Screening of crystals of space group Cm for a target value of formation energy

Among 10 crystals of space group Cm, a crystal with a formation energy of −2.20 eV/atom ± 0.09 eV/atom is sought. Candidates are calculated one after another using VASP 6.6.1 at the PBEsol level.

Earlier calculations provide the volume per atom for every candidate, as shown below.

```
candidate     volume per atom (Å³)
AlIn5As6                    27.268
GaIn4BSb6                   30.435
Al2SiGeO7                   10.502
ReW3O12                     13.741
ScGa2In3P6                  23.573
CuAg2Se3C3N3                22.538
Y3ScSi6N8O6                 11.482
AlInBSb3                    26.528
Cd3Hg3Se2S4                 26.275
GaGeSn2                     22.393
```

For crystals of space group Cm, earlier results indicate that the formation energy is mostly higher where the volume per atom is larger. The candidates are chosen on this basis.

1. Starting with Cd3Hg3Se2S4, a value of −0.38 eV/atom was obtained.
2. To bring the value down, the search moved to a smaller volume per atom: ReW3O12, with 13.741 Å³, gave −2.06 eV/atom.
3. A straight line through the last two results put the target at a volume per atom of about 12.696 Å³. Of the remaining candidates, Y3ScSi6N8O6 came nearest (11.482 Å³) and gave −2.19 eV/atom.

The result lies within the tolerance, and the crystal is taken as the one that was looked for.